# A search among crystals of two elements for a wanted value of Young's modulus

Among 8 crystals of two elements, I looked for one with a Young's modulus of 59.47 GPa (within 8.00 GPa), calculating candidates one by one with CHGNet 0.3.0 in the chgnet package. The volume per atom of each candidate is known from earlier calculations and is listed below.

| candidate | volume per atom (Å³) |
|---|---|
| MgF2 (Pbcn) | 11.2 |
| NbGe2 (P6_222) | 16.5 |
| WO3 (P4/nmm) | 14.5 |
| MnNi (CsCl type) | 12.4 |
| Si3N4 (I-43d) | 9.8 |
| InAs (wurtzite) | 29.7 |
| HfC (rock salt) | 12.6 |
| LaP (rock salt) | 27.1 |

The choice of the next candidate is guided by earlier results for crystals of two elements, in which a larger volume per atom mostly coincided with a lower Young's modulus.

The calculation for InAs, the first candidate, gives 14.74 GPa.

Too low, so LaP was next, as its volume per atom of 27.1 Å³ is smaller. The result was 44.89 GPa.

Since the result is below the target, I chose a crystal with a smaller volume per atom, namely WO3 (14.5 Å³), which gave 207.09 GPa.

The value is too high. Moving to a larger volume per atom, the next candidate was NbGe2, with 16.5 Å³, and it gave 96.64 GPa.

I have to report that the search did not turn up the crystal. From the data collected so far, and following the selection rule, its volume per atom ought to lie between 16.5 Å³ and 27.1 Å³. No candidate that has not yet been tried sits in that window. For reference, the closest result was 44.89 GPa for LaP.